To find the strain along [010] under uniaxial stress that brings the volume per atom of TaNbAsP (Cm) to 16.72 Å³ within 0.01 Å³, a series of PBE calculations was run in VASP. Calculations are, however, available only at -2.4, -1.2, 0, +1.2 and +2.4 %, so the answer must be drawn from these settings alone.

At 0 %, the calculation yields 16.78 Å³.

Because stretching a crystal usually gives it more volume, a value that is too high indicates which side of the range to explore. The next run, at -1.2 %, yields 16.72 Å³.

The target of 16.72 Å³ is thereby met to within the tolerance, and the search stops here.